## How the thickness of a film with (0001) faces is chosen to give LiNbO3 (R-3) a wanted electron affinity

The task is to find the thickness of a film with (0001) faces at which LiNbO3 (R-3) has an electron affinity of 2.53 eV, within 0.01 eV. For this, calculations are made with r2SCAN+rVV10 in the unnamed code. It should be kept in mind that runs are possible at 4.7, 9.5, 14.2 and 18.9 Å and at no other settings.

To begin with, a calculation is made at 4.7 Å. It gives 2.37 eV. The search was started at an extreme setting, and the result came out too low. Only one direction is left open. With 14.2 Å, the next run yields 2.56 eV. Since the target falls between the values found at 4.7 Å and 14.2 Å, a setting between them is chosen next: 9.5 Å. This gives 2.53 eV. The target is therefore met within the tolerance, and the search ends here after three runs.